The aim is to find the share of Ir replaced by Ni at which Ir (fcc) has a density of 21.5 g/cm³, within 0.6 g/cm³. The runs use SevenNet-l3i5 in SevenNet. Calculations are available only at 0, 25, 50, 75 and 100 %.

A first calculation at 25 % yields 19.3 g/cm³. The value is below the target. The direction is not yet known, so a second run follows at 0 %. The result is 21.9 g/cm³.

This is close enough to the target. The search took two runs in all. Interpolating between the runs, exactly 21.5 g/cm³ corresponds to about 3.8 %.